At what biaxial strain in the (111) plane does HfN (rock salt) arrive at a Fermi velocity of 10.81 ×10⁵ m/s, give or take 0.02 ×10⁵ m/s? The search below answers this with PBEsol calculations in GPAW 26.7.0. Runs are available at 0, +1.2, +2.4 and +3.6 % and at no other settings.

A first calculation at 0 % yields 10.99 ×10⁵ m/s.
The search began at the edge of the range, where the result turned out too high. That narrowed the options to settings on one side only, and the following run, with +2.4 %, gives 10.73 ×10⁵ m/s.
On a linear estimate, the target lies at about +1.7 %. The nearest setting that can be used is +1.2 %, and it gives 10.80 ×10⁵ m/s.
The result sits close enough to the target to count as a hit, and the search finishes after three runs.